### Screening of crystals of three elements for a given effective electron mass

This report covers a search among 11 crystals of three elements for an effective electron mass of 0.332 mₑ within 0.020 mₑ. Each candidate is calculated separately with LDA in the unnamed plane-wave code.

Earlier calculations give the following values of band gap for the candidates.

```
candidate  structure  band gap (eV)
Pb4ICl7           Pm           2.94
InAlN2         P-3m1           1.26
ScAlO3      P6_3/mmc           4.03
Ba2I2O          Ibam           2.62
Mg6As3P         R-3m           0.66
Li2SiO3       Cmc2_1           5.45
AlIn3P4        P-43m           1.23
AlB3P4         P-6m2           0.45
NbInO4          Cmmm           2.09
TiSiC2        P6_3mc           0.92
YAl2N3         P-3m1           0.43
```

In earlier results for crystals of three elements, band gaps and effective electron masses mostly moved in the same direction: a larger band gap, a larger effective electron mass. This trend guides the selection here.

Run 1: ScAlO3, 1.297 mₑ. This is too high, so a crystal with a smaller band gap is next: AlB3P4, with 0.45 eV. It gives 0.299 mₑ. A straight line through the last two results puts the target at a band gap of about 0.57 eV. Of the remaining candidates, Mg6As3P (0.66 eV) is nearest. It gives 0.288 mₑ. Against the rule of thumb, the result for Mg6As3P increased the distance to the target. Band gap does not account for everything, so further candidates are calculated. Since the result is below target, TiSiC2 is chosen for its larger band gap of 0.92 eV. It gives 0.334 mₑ. The value agrees with 0.332 mₑ within tolerance, which identifies this crystal as the one being searched for.